Search over biaxial strain in the (010) plane for a chosen minimum direct gap of Mg2GaAgSe4 (Pmn2_1)

The question for this entry: at which biaxial strain in the (010) plane does the minimum direct gap of Mg2GaAgSe4 (Pmn2_1) reach 1.07 eV, within 0.02 eV? We answer it with LDA calculations in SIESTA. Calculations can be done at 0, +1.2, +2.4 and +3.6 %, and at no other setting.

We start at +1.2 % and get 1.31 eV. We are above the target and do not yet know which way to move. So the next run is at 0 %, which gives 1.41 eV. From the last two runs, a straight line predicts the target at roughly +4.1 %. The nearest setting on offer is +3.6 %. It yields 1.07 eV. That meets the target of 1.07 eV within the tolerance, so no further runs are needed.